# Biaxial strain in the (001) plane needed for a given band gap in YGaN2 (P-4m2)

Calculations with r2SCAN, run in GPAW, were used to find the biaxial strain in the (001) plane that brings the band gap of YGaN2 (P-4m2) to 0.835 eV, allowing a deviation of 0.007 eV. For this question the available runs cover -3, -2, -1 and 0 % only.

The search begins at 0 %, where the result is 0.784 eV. The opening run sat at the end of the available range and fell short of the target. Only one direction is left to try, so -2 % follows, with a result of 0.882 eV.

Taking a straight line through the previous two runs, the target falls at about -1.0 %, and the closest setting that can be used, -1 %, produces 0.834 eV. The value is close enough to the target of 0.835 eV, which ends the search after three runs.